**Selecting among crystals of space group P4/nmm a crystal with a chosen degree of spin polarisation near the Fermi level**

We wish to identify which of 12 crystals of space group P4/nmm comes within 3 % of a degree of spin polarisation near the Fermi level of 50 %. Each candidate is calculated separately in FLEUR with WC. It should be mentioned that the crystal structures were taken from an earlier relaxation with PBEsol.

The table below gives the mean atomic mass of each candidate, which is known in advance.

```
candidate  mean atomic mass (u)
MnAlGe                     51.5
Co2As                      64.3
TbCuAs2                    93.1
Fe2As                      62.2
FeNi                       57.3
CoPdGe                     79.3
LaCoSi                     75.3
LaMnGe                     88.8
CoRu                       80.0
SmSbTe                    133.2
FeCo                       57.4
CoCu                       61.2
```

Earlier results for crystals of space group P4/nmm show that those with a higher mean atomic mass mostly have a higher degree of spin polarisation near the Fermi level. We use this trend to guide our choice.

A first calculation is made for Fe2As. The result is 73 %.

The result lies above the target. We therefore turn to MnAlGe, which has a lower mean atomic mass of 51.5 u, and obtain 48 %.

Its value matches the target of 50 % within the tolerance, so this crystal is the one we sought.